## Picking out a crystal of wanted electron affinity from films with (10-10) faces

Which of 10 films with (10-10) faces has an electron affinity of 1.214 eV, within 0.050 eV? We calculate the electron affinity one candidate at a time with AM05 in SIESTA 5.4.2. The structures had been relaxed beforehand with PBEsol. For each candidate, the band gap from earlier calculations is as follows.

```
candidate	crystal structure	film	band gap (eV)
AlSb(10-10)	wurtzite	3.8 Å	1.93
CrF3(10-10)	R-3c	7.1 Å	0.28
BeO(10-10)	wurtzite	9.3 Å	6.21
SiGe(10-10)	wurtzite	10.1 Å, H-capped	0.90
GaP(10-10)	–	10 Å, P at the surface	1.39
Ga3P2N(10-10)	–	10 Å, N at the surface	0.87
AlP(10-10)	wurtzite	16.7 Å	1.74
BP(10-10)	wurtzite	5.5 Å	0.89
In6SbAs3P2(10-10)	P31m	19.3 Å	0.68
AlAs(10-10)	wurtzite	10.4 Å	1.58
```

For films with (10-10) faces, earlier results mostly pair a larger band gap with a smaller electron affinity. Candidates are picked with this in mind.

Starting from In6SbAs3P2(10-10), the calculated electron affinity is 4.036 eV. Too high. Moving to a larger band gap, we try BeO(10-10) (6.21 eV) and get 1.241 eV. This crystal is the one sought, so the search ends after two runs.